Selecting from crystals that contain selenium by band gap

The task: find one of 12 crystals that contain selenium whose band gap is 1.0 eV, within 0.2 eV. We calculate candidates one by one with mTASK in VASP. All structures are first relaxed with r2SCAN. Only then do we compute the values.

The mean atomic mass of every candidate is already known. The table lists it.

```
candidate,structure,mean atomic mass (u)
MgSe,rock salt,51.6
Cu3AsSe2S2,Cmm2,61.0
CuAgSb2Se4,Pmn2_1,91.4
Mg4Se3O,Pm-3m,43.8
Pb4Se3S5,Cm,102.2
SrBi2Se6,P-31m,108.8
Au2Pd10SeS,I4/mmm,112.1
IrSnSe,P2_1/c,130.0
ZnCd2Se3,P3m1,87.9
LiTa2AgSe6,R3,95.1
Cu2AgSbSe4,I-42m,84.1
Ca2CdSe2F2,P-4m2,55.5
```

Earlier data on crystals that contain selenium show a trend. Those with a higher mean atomic mass mostly have a smaller band gap. We let this trend guide the search.

1. The search begins with MgSe, at a band gap of 4.4 eV.
2. This is too high. So we pick a crystal with a higher mean atomic mass: SrBi2Se6, with 108.8 u. It gives 0.0 eV.
3. The last two results give a linear estimate: a mean atomic mass of about 95.8 u. We take LiTa2AgSe6, at 95.1 u, as the nearest remaining candidate. It gives 1.1 eV.

This crystal fits the target of 1.0 eV. We end the search here.